We seek the pressure at which SnH9C3I (P2_1/m) has a density of 2.987 g/cm³, to within 0.040 g/cm³. The density is calculated with r2SCAN+D3(BJ) using VASP 6.6.1. Consider only 0, 1.5, 3 and 4.5 GPa, since runs at any other setting are not possible here.

We begin at 0 GPa and obtain 2.613 g/cm³. The value so far is too low. Since pressure raises the density, the next setting is 3 GPa. It gives 3.239 g/cm³.

The line through the two most recent results meets the target at roughly 1.8 GPa. Rounded to an available setting, this is 1.5 GPa, giving 3.002 g/cm³. This meets the target of 2.987 g/cm³ within the tolerance. The search ends after three runs.